**Target minimum direct gap in crystals of space group C2/m that contain oxygen**

Which of 13 crystals of space group C2/m that contain oxygen has a minimum direct gap of 2.5 eV within 0.2 eV? Candidates calculated in turn with r2SCAN+rVV10 using VASP 6.6.1. Crystal structures were relaxed with PBE before these calculations.

Mean atomic mass of each candidate, already known:

| candidate | mean atomic mass (u) |
|---|---|
| Ca2TiTeO6 | 35 |
| Hf3SnO8 | 65 |
| Sr2ZrPbO6 | 57 |
| Sc2Si2O7 | 23 |
| Nb2O5 | 38 |
| Al2O3 | 20 |
| LuGaO3 | 59 |
| Sr2TiSnO6 | 44 |
| Si3GeO8 | 24 |
| Ca2HfTeO6 | 48 |
| Ge3SnO8 | 39 |
| Sr2MgB2O6 | 29 |
| ZnSnO3 | 46 |

The choice of candidates relies on earlier results for crystals of space group C2/m that contain oxygen, in which a higher mean atomic mass has mostly come with a smaller minimum direct gap.

1. First candidate: Al2O3. Minimum direct gap: 5.4 eV.
2. Above target. The next candidate, Ca2HfTeO6, has a higher mean atomic mass of 48 u and returns 2.6 eV.

That meets the target of 2.5 eV, so this crystal is the one looked for. Stopped after two runs.